Finding the biaxial strain in the (0001) plane that gives ZrTi2MoN4 (R3m) the density we want

The question here is at which biaxial strain in the (0001) plane the density of ZrTi2MoN4 (R3m) reaches 6.941 g/cm³, within 0.005 g/cm³. We'll answer it with r2SCAN calculations in VASP. The runs are limited to -1.5, -1, -0.5 and 0 %, with nothing in between.

Our first run is at 0 %, and it comes out at 6.836 g/cm³. So far the result is too low. The physics helps here: stretching a crystal usually lowers its density. Following that, we pick −1 %, which comes out at 6.908 g/cm³. If you draw a straight line through the last two points, it reaches the target near −1.46 %. So we go to −1.5 %, the closest available, and get 6.943 g/cm³. That's within the tolerance of the target, so we can stop here.